Target volume per atom for ZnS (zinc blende): a scan over biaxial strain in the (111) plane

The target is a volume per atom of 19.18 Å³ for ZnS (zinc blende), with a tolerance of 0.03 Å³. The setting varied is the biaxial strain in the (111) plane. Each run uses PBEsol in ABINIT 10.8.3. The set of possible settings was limited to -1, -0.5, 0, +0.5 and +1 %.

We begin at -0.5 %. The result is 19.07 Å³.
The value obtained so far is too low. Since stretching a crystal usually gives it more volume, the search moves to 0 %. This run gives 19.19 Å³.
The tolerance is met, and the search stops after two runs.
An interpolation between the runs places an exact value of 19.18 Å³ near -0.042 %.